Which of 11 crystals of space group P6_3/mmc that contain oxygen has a band gap of 5.72 eV, to within 0.20 eV? To answer this, the band gap is calculated for one candidate at a time, with LAK in VASP. The calculations use structures that had previously been relaxed with r2SCAN.

As a guide, the table below shows the mean atomic mass of each candidate, known beforehand.

```
candidate	mean atomic mass (u)
GeO2	34.88
BaCoO3	48.85
TlCuO2	74.98
BaMnO3	48.05
Zn4AlInO7	39.64
SiO2	20.03
ScGaO3	32.54
CuScO2	35.12
GaInO3	46.51
GaCuO2	41.32
AlCuO2	30.63
```

Among crystals of space group P6_3/mmc that contain oxygen, a higher mean atomic mass has mostly gone together with a smaller band gap in earlier results, and this is used to choose among the candidates.

1. For the first candidate, Zn4AlInO7, the band gap comes out at 1.99 eV.
2. Since the value falls short of the target, the next candidate should have a lower mean atomic mass. This is SiO2, at 20.03 u, which yields 5.59 eV.

This is the crystal that was sought, so the search stops after two runs.